### A crystal with the chosen minimum direct gap among crystals of space group R32

Of 9 crystals of space group R32, I want the one whose minimum direct gap is 3.48 eV, within 0.20 eV. Calculations with PBEsol in GPAW are done for one candidate at a time. Before these calculations, all structures were relaxed with PBE. The following table gives the known mean atomic mass for every candidate.

| candidate | mean atomic mass (u) |
|---|---|
| RbBe2BO3F2 | 22.3 |
| LaYSc2O6 | 41.4 |
| HfCdO3 | 67.8 |
| BaHfAl2O6 | 46.6 |
| LaLuAl2O6 | 46.4 |
| SrSnBi2O6 | 72.0 |
| CdSnO3 | 55.8 |
| AlGaO3 | 28.9 |
| LaSc2BO6 | 33.6 |

For crystals of space group R32, those whose mean atomic mass is higher have mostly had a minimum direct gap that is smaller, according to earlier results. That guides which candidate comes next.

I start with CdSnO3, which gives 0.44 eV. The result is below the target. I turn to a crystal with a lower mean atomic mass, AlGaO3 (28.9 u), which gives 3.81 eV. A straight line through the last two results puts the target at a mean atomic mass of about 31.5 u. Of those left, LaSc2BO6 comes nearest (33.6 u). It gives 3.57 eV. The search is complete after three runs, since this crystal is the one that was looked for.